## Searching films with (001) faces that contain copper for a target surface energy

Find one of 10 films with (001) faces that contain copper whose surface energy is 2.30 J/m², within 0.06 J/m². You compute the candidates one after another using EAM in LAMMPS 22 Jul 2025. Previous calculations supply the mean nearest-neighbour distance of all candidates, listed below.

| candidate | crystal structure | film | mean nearest-neighbour distance (Å) |
|---|---|---|---|
| Ti2AlCu(001) | P2_1/m | 7.5 Å | 2.641 |
| NiCu2(001) | Immm | 11.2 Å | 2.505 |
| Al2Cu2Pt(001) | C2/m | 17.8 Å | 2.601 |
| Al5Cu(001) | P2/m | 13.3 Å | 2.638 |
| NiCu5(001) | P2/m | 18.7 Å | 2.528 |
| Co2NiCu2(001) | Immm | 12.4 Å | 2.490 |
| TiCu(001) | P4/nmm | 17.5 Å | 2.605 |
| Al4Cu(001) | I4/m | 7.9 Å | 2.642 |
| Cu3Au2(001) | C2/m | 11.1 Å | 2.557 |
| Ni2Cu3(001) | C2/m | 15.9 Å | 2.493 |

We pick candidates with a simple rule that holds for films with (001) faces that contain copper: a larger mean nearest-neighbour distance usually comes with a lower surface energy.

You start with Al2Cu2Pt(001), which gives 1.70 J/m².

Since the value falls short of the target, NiCu5(001) comes next, with a smaller mean nearest-neighbour distance of 2.528 Å. It gives 1.46 J/m².

With NiCu5(001), the value moves the wrong way. The mean nearest-neighbour distance does not tell the whole story, so you keep searching. To raise the value, you take Co2NiCu2(001), with a smaller mean nearest-neighbour distance (2.490 Å), and obtain 2.28 J/m².

The value is close enough to 2.30 J/m², so this crystal is the answer.